### The work function of films that contain tin and the search for a target value

Among 8 films that contain tin, the one with a work function of 4.023 eV, within 0.020 eV, is sought. The work function is calculated for one candidate at a time, with PBEsol in VASP 6.6.1.

The mean nearest-neighbour distance of each candidate is known from earlier calculations. The values are listed below.

```
candidate,crystal structure,film,mean nearest-neighbour distance (Å)
ZnNiSn2(10-10),–,"7 Å, Sn at the surface",2.519
VCo2Sn(110),Heusler,8.4 Å,2.386
InAg9Sn2(10-10),–,"8 Å, Sn at the surface",2.827
Ti3Sn2Sb2(100),C2/m,13.1 Å,2.755
LaSn2(100),Cmmm,4.5 Å,3.085
InSn(010),C2/m,9.9 Å,3.139
SnPb2TeSe2(010),Immm,19.6 Å,2.968
TiNiSn(110),half-Heusler,6.2 Å,2.484
```

Earlier results for films that contain tin show that those with a larger mean nearest-neighbour distance mostly have a smaller work function. This is used to guide the choice.

For VCo2Sn(110), taken first, a work function of 4.573 eV is found. This is too high. So a crystal with a larger mean nearest-neighbour distance is taken next: InAg9Sn2(10-10), with 2.827 Å. It gives 4.210 eV. The last two results are joined by a straight line. It meets the target near a mean nearest-neighbour distance of 3.054 Å. So LaSn2(100) is taken, at 3.085 Å, and gives 3.331 eV. The target is placed at a mean nearest-neighbour distance of about 2.882 Å by a straight line. The nearest candidate left is SnPb2TeSe2(010), with 2.968 Å. It gives 4.020 eV. With this crystal, the search is complete after four runs.